Our goal is to find, among 15 crystals of space group R32, a crystal with a band gap of 1.716 eV, to within 0.200 eV. The band gap is calculated with PBE in CP2K, one candidate at a time. The crystal structures were relaxed beforehand with PBEsol, and these calculations start from those structures. Here is the mean atomic mass of each candidate, known before the search starts.

<table>
<tr><th>candidate</th><th>mean atomic mass (u)</th></tr>
<tr><td>NaLiTa2O6</td><td>48.78</td></tr>
<tr><td>LaLuAl2O6</td><td>46.38</td></tr>
<tr><td>Ta3Nb3Si2</td><td>109.72</td></tr>
<tr><td>Hf3CN</td><td>112.30</td></tr>
<tr><td>Zr3Ti2Al</td><td>66.06</td></tr>
<tr><td>KLiTa2O6</td><td>50.39</td></tr>
<tr><td>CaZrGa2O6</td><td>36.67</td></tr>
<tr><td>YAlO3</td><td>32.78</td></tr>
<tr><td>SrSc2HfO6</td><td>45.20</td></tr>
<tr><td>Sc3BiO6</td><td>43.98</td></tr>
<tr><td>Au5Sb</td><td>184.44</td></tr>
<tr><td>RbLiTa2O6</td><td>55.03</td></tr>
<tr><td>NaLiBi2O6</td><td>54.39</td></tr>
<tr><td>LaYAl2O6</td><td>37.78</td></tr>
<tr><td>Cr6As5P</td><td>59.80</td></tr>
</table>

To choose the next candidate, we lean on earlier results for crystals of space group R32, which show that those with a higher mean atomic mass mostly have a smaller band gap.

The first candidate is LaLuAl2O6, which gives 5.097 eV.

The result exceeds the target. The next choice, Hf3CN, has a higher mean atomic mass of 112.30 u and gives 0.000 eV.

This is below the target. The next crystal is Cr6As5P, whose mean atomic mass of 59.80 u is lower. It gives 0.000 eV.

As the result falls short of the target, NaLiTa2O6, with a lower mean atomic mass of 48.78 u, is calculated next and gives 3.060 eV.

Linearly, the last two results point to a mean atomic mass near 53.62 u. The closest candidate still open is NaLiBi2O6 at 54.39 u, which gives 0.597 eV.

With the value below the target, KLiTa2O6 is tried next for its lower mean atomic mass of 50.39 u. The result is 2.594 eV.

After six runs, the picture is this. Based on our results and the rule behind the search, the wanted crystal should have a mean atomic mass between 50.39 u and 54.39 u. When we check the untried candidates, not one of them has a mean atomic mass in that interval. So we close the search without finding it. For reference, the closest value we saw was KLiTa2O6's, 2.594 eV.